## Determining the thickness of a film with (11-20) faces needed for a given surface energy of ZnCdO2 (R3m)

This section shows how the thickness of a film with (11-20) faces needed for a surface energy of 0.991 J/m² in ZnCdO2 (R3m) can be found by calculation. We accept a deviation of 0.005 J/m² and use LDA in Quantum ESPRESSO 7.5. The available settings are limited to 5, 6.6, 8.3 and 10 Å, and the answer must be sought among these.

The first run, at 8.3 Å, gives 0.908 J/m².

We are below the target, and from one result we cannot yet tell the direction. We therefore calculate at 6.6 Å as well, with the result 0.914 J/m².

The last step went in the right direction but not far enough, so we go further, to 5 Å. This gives 0.989 J/m².

The value agrees with the target of 0.991 J/m² within the tolerance, which concludes the search after three runs.

For reference, every run from the preceding steps is collected in the following table, in the order of execution.

| thickness (Å) | surface energy (J/m²) |
|---|---|
| 8.3 | 0.908 |
| 6.6 | 0.914 |
| 5 | 0.989 |